For BaAlBO3F2 (P-62c), we look for the strain along [0001] under uniaxial stress that brings the transverse strain to −0.269 %, within 0.030 %. The runs are done with PBEsol in GPAW. Runs can only be done at -1.5, -0.75, +0.75 and +1.5 %. Nothing in between is available.

Starting at −1.5 %, the calculation returns 0.273 %.
We know that a crystal that is stretched in one direction usually shrinks across it. With the value so far too high, the next setting to try is −0.75 %. It gives 0.134 %.
Joining the last two results by a straight line gives about +1.42 % for the target. At +1.5 %, the nearest setting, the result is −0.255 %.
This meets the tolerance, which ends the search after three runs.